To find out at which share of Al replaced by Ga the volume per atom of AlN (rock salt) equals 8.23 Å³ within 0.06 Å³, a series of PBEsol runs was made in VASP. We only have calculations at 0, 25, 50, 75 and 100 %, so those are the settings to choose from.

Starting at 100 %, we get 9.41 Å³. An extreme setting was tried first. The value there is too high. Only one direction is left open. Setting 75 % is run next. It yields 9.15 Å³. The direction was right, the distance not yet. The next run, at 50 %, gives 8.87 Å³. Right direction, too small a step. A run further along, at 25 %, comes out at 8.58 Å³. That moved toward the target but fell short, so we continue to 0 % and get 8.27 Å³. It is within the tolerance, so the search is done after five runs.